Calculations with r2SCAN in the unnamed plane-wave code determine the pressure at which ZnO (wurtzite) has a volume per atom of 11.27 Å³, to within 0.04 Å³. Runs are available only at -2, -1, 0, 0.3, 0.7, 1.5, 3, 4.5, 5, 7.5, 9, 10, 22.5 and 30 GPa.

The search begins at 0 GPa, with a result of 11.81 Å³. The last result was too high. Given that pressure lowers the volume per atom, 1.5 GPa is chosen next. It yields 11.69 Å³. By a linear estimate the target lies at about 6.75 GPa. The next run is at the nearest available setting, 7.5 GPa: 11.29 Å³. This meets the target. Result: 7.5 GPa, 11.29 Å³, after three runs.